We search 15 point defects in crystals that contain gold for a defect formation energy of −0.994 eV, within 0.100 eV, calculating one candidate after another with PBEsol in GPAW 26.7.0. Earlier calculations provide the outward shift of the neighbours for every candidate, listed in the following table.

| candidate | crystal structure | defect | mean outward shift of neighbours (Å) |
|---|---|---|---|
| Cu3AuSn2Bi2 | P3m1 | Sn-on-Au antisite, cell of 32 atoms | 0.097 |
| Ca2AuAs | Immm | Au-on-Ca antisite, −3% biaxial strain in the (110) plane, cell of 32 atoms | −0.070 |
| Li4Au2SiSn | R3m | Au vacancy (11-fold site), cell of 31 atoms | −0.042 |
| Na3AuS2 | R-3c | S vacancy, cell of 23 atoms | −2.005 |
| Ba2AuPtAs2 | P-6m2 | Au-on-Pt antisite, cell of 24 atoms | 0.081 |
| AgAuTe4 | P2/c | Te vacancy (4-fold site), cell of 23 atoms | 0.083 |
| LuInAu2 | Heusler | Lu vacancy, cell of 31 atoms | −0.327 |
| Ga2InAu2 | P6_3/mmc | Ga-on-In antisite, cell of 30 atoms | −0.091 |
| YAu | CsCl type | Au-on-Y antisite, cell of 32 atoms | 0.155 |
| GaInAu | half-Heusler | Ga-on-In antisite, cell of 24 atoms | −0.104 |
| YAuSn | half-Heusler | Au vacancy, cell of 23 atoms | −0.115 |
| Al2Au | I4/mcm | Al vacancy, cell of 23 atoms | 0.154 |
| InAu2Sn2Sb | P-4m2 | Sn-on-Sb antisite, cell of 24 atoms | −0.033 |
| CoAu3 | Cu3Au type | Co vacancy, cell of 31 atoms | −0.010 |
| In2Au | antifluorite | Au vacancy, cell of 23 atoms | −0.137 |

In earlier results for point defects in crystals that contain gold, the defect formation energy was mostly lower where the outward shift of the neighbours was larger. This tells us which candidate to try next.

1. The first calculation, for the Lu vacancy in LuInAu2, gives a defect formation energy of 2.967 eV.
2. Above the target, so a larger outward shift of the neighbours is next: the Au-on-Y antisite in YAu with 0.155 Å. Result: −0.939 eV.

This is the crystal we were after, found after two runs.